Which of 12 crystals that contain molybdenum has an elastic constant C33 of 233.7 GPa, within 10.0 GPa? To find out, the elastic constant C33 is calculated for one candidate at a time with PET-OMat-S in UPET 0.3.1. The mean nearest-neighbour distance of every candidate is already known from earlier calculations, as the following table shows.

\begin{tabular}{lrr}
\hline
candidate & structure & mean nearest-neighbour distance (Å) \\
\hline
NbRu2Mo & P4mm & 2.6048 \\
Mo2SiN & P4/mmm & 2.3447 \\
WMoO6 & P6/mmm & 1.9174 \\
Nb3Mo3CN5 & P4mm & 2.1752 \\
TaWMo2N2 & P4mm & 2.1766 \\
Cr3Mo3Ge2 & R32 & 2.4494 \\
Ti2NbAl12Mo & P4/mmm & 2.7079 \\
VMoC2 & R-3m & 2.1175 \\
WMoB & P3m1 & 2.1690 \\
Ta2Nb3MoC6 & P3m1 & 2.2193 \\
NbAl10Mo & R-3 & 2.7371 \\
RbYMo2O6 & P4/mmm & 2.1670 \\
\hline
\end{tabular}

The choice of candidates is guided by what earlier results show for crystals that contain molybdenum, namely that those with a larger mean nearest-neighbour distance mostly have a lower elastic constant C33. Taking Cr3Mo3Ge2 first, we obtain 378.8 GPa. Because the last value is too high, the next candidate should have a larger mean nearest-neighbour distance. NbAl10Mo, at 2.7371 Å, is chosen and yields 229.2 GPa. With that, the search is over, since this crystal matches the target within the tolerance after two runs.